**Mean nearest-neighbour distance of ScAlO3 (I4/mcm) versus pressure: search for a target value**

The mean nearest-neighbour distance of ScAlO3 (I4/mcm) should reach 1.8710 Å, within 0.0020 Å. The pressure needed for this is found by PET-OMAD-S calculations in UPET 0.3.1. Runs can be made at 0, 4, 8 and 16 GPa and at no other settings.

The run at 8 GPa comes first and gives 1.8889 Å. The current value is too high, and pressure usually brings the atoms closer together. The search therefore moves to 16 GPa, which yields 1.8721 Å. With the target of 1.8710 Å met within tolerance, no further run is needed. The search took two runs.